**Finding the biaxial strain in the (001) plane that gives ZnSiN2 (Pna2_1) a chosen volume per atom**

PBEsol+D3 calculations in SIESTA are used to find the biaxial strain in the (001) plane at which the volume per atom of ZnSiN2 (Pna2_1) equals 10.304 Å³ to within 0.010 Å³. Runs are available at -0.5, 0, +0.5 and +1 % and at no other settings.

We begin at -0.5 % and obtain 10.149 Å³. The value obtained so far is too low. Since stretching a crystal usually gives it more volume, the next run uses 0 %, which gives 10.228 Å³. The linear estimate from the last two runs is about +0.48 %. The nearest setting we can use is +0.5 %, and it gives 10.305 Å³. The result is close enough to the target of 10.304 Å³, and no further runs are needed.